# Finding a crystal with a chosen mean nearest-neighbour distance among crystals that contain platinum

The task is to find a crystal among 9 crystals that contain platinum whose mean nearest-neighbour distance is 2.490 Å. A deviation of 0.020 Å is allowed. We calculate one candidate after another with MACE-MPA-0 in MACE.

The mean atomic mass is already known for each candidate. The table lists it.

\begin{tabular}{lr}
\hline
candidate & mean atomic mass (u) \\
\hline
InAgPt2 (P4/mmm) & 153 \\
Mn2Ni3Pt3 (Pmmm) & 109 \\
ZrPt8 (I4/mmm) & 184 \\
CaPt2 (cubic Laves) & 143 \\
Fe3NiPdPt (Amm2) & 88 \\
Na4PtO4 (I4/m) & 39 \\
CuPt7 (Fm-3m) & 179 \\
CoNiPtW (Pmmm) & 124 \\
LuPtSn2 (P4/mmm) & 152 \\
\hline
\end{tabular}

Among crystals that contain platinum, a higher mean atomic mass mostly goes with a larger mean nearest-neighbour distance. This is known from earlier results. It guides the choice of candidates.

We start with CaPt2. The result is 2.878 Å.

The last result is too high. We therefore try Mn2Ni3Pt3, whose mean atomic mass of 109 u is lower. This gives 2.623 Å.

Draw a straight line through the last two points. It meets the target at a mean atomic mass of about 91 u. We take Fe3NiPdPt, with 88 u, which gives 2.616 Å.

This is too high. So we pick a crystal with a lower mean atomic mass: Na4PtO4, with 39 u. It gives 2.117 Å.

Look at the range of mean atomic mass that the search points to. It runs from 39 u to 88 u. This range follows from the results so far and from the rule that guided the search. None of the remaining candidates lies in it. Of all crystals tried in the four runs, Fe3NiPdPt came nearest, at 2.616 Å. So the search ends without finding the wanted crystal.